Among 13 crystals of space group Imm2 that contain arsenic, we look for a band gap of 2.31 eV, within 0.05 eV. One candidate at a time, PBE0@PBE calculations in GPAW give the band gap. A relaxation with PBE provides the crystal structures for these calculations.

For each candidate we already know the mean atomic mass, as listed below.

```
candidate	mean atomic mass (u)
Al3Ga2As2P3	46.3
Al3Sb2As	66.6
Al3As2P	43.6
B3SbAs2	50.7
Al2InAs2P	58.3
Al2GaAs2P	50.8
Al4GaAs2P3	42.0
AlGaInAs3	72.7
Al2GaAsP2	43.4
AlGa2SbAs2	73.0
AlGa2As2P	57.9
Al3Ga2As5	59.5
Al2Ga3As5	63.8
```

Earlier results for crystals of space group Imm2 that contain arsenic suggest a rule of thumb. If the mean atomic mass is higher, the band gap is mostly smaller, and this steers the search. Our first calculation, for Al2InAs2P, yields 2.66 eV. The result is too high. Next comes Al3Sb2As, whose mean atomic mass is higher at 66.6 u, and it yields 2.34 eV. The search therefore ends with this crystal as the one we are looking for.